## Finding the thickness of a film with (10-11) faces that gives CdTiO3 (R-3) the wanted mean nearest-neighbour distance

For CdTiO3 (R-3), the mean nearest-neighbour distance should come to 1.938 Å, within 0.002 Å, and the task is to find the thickness of a film with (10-11) faces that does this. Calculations are made with PET-OMat-S in UPET. The setup allows runs at 4.3, 8.7, 13 and 17.3 Å, with no settings in between or beyond these.

I start at 4.3 Å, which gives 1.895 Å. The value from the first run, taken at an end of the range, was too low. The settings left to try all lie on the same side of it. Of these, 13 Å is next, with a result of 1.938 Å. This lies within the tolerance of the target, so the search ends here.